The aim is to find the biaxial strain in the (001) plane at which the density of ScZn2CuSe4 (I-42m) reaches 4.88 g/cm³, within 0.01 g/cm³. Calculations with PBE in GPAW are used to answer this. Calculations are available only at -3, -2, -1 and 0 %, so the question can be answered only for these settings.

A first calculation is made at 0 % and gives 4.76 g/cm³. As the result is too low and stretching a crystal usually lowers its density, the search moves to -2 %. That run gives 4.84 g/cm³. A linear estimate based on the last two results gives about -3.0 %. At -3 %, the nearest available setting, the value is 4.88 g/cm³. This lies within the tolerance, and the search ends.